### Searching among crystals of space group Pmc2_1 for a given formation energy

Which of 8 crystals of space group Pmc2_1 has a formation energy of -0.2036 eV/atom, within 0.0100 eV/atom? To find out, the formation energy is calculated with PBE in VASP 6.6.1 for one candidate at a time. Each candidate has a mean nearest-neighbour distance known from earlier calculations. These values appear in the following table.

| candidate | mean nearest-neighbour distance (Å) |
|---|---|
| Al2FeCo | 2.46 |
| NiRuSi2 | 2.35 |
| GaInSb2 | 2.74 |
| GaInAs2 | 2.54 |
| KSiSn2P3 | 2.58 |
| Ga2FeCo | 2.51 |
| GaInP2 | 2.43 |
| NiPtGe2 | 2.43 |

Within crystals of space group Pmc2_1, earlier results show the formation energy mostly rising as the mean nearest-neighbour distance does, so that a larger mean nearest-neighbour distance points to a higher formation energy. This guides the selection.

1. For NiRuSi2, the first candidate, the calculation gives -0.5643 eV/atom.
2. With the last value too low, KSiSn2P3 is taken next, as its mean nearest-neighbour distance (2.58 Å) is larger. The calculation yields -0.1967 eV/atom.

With this result inside the tolerance, the search among the crystals stops here.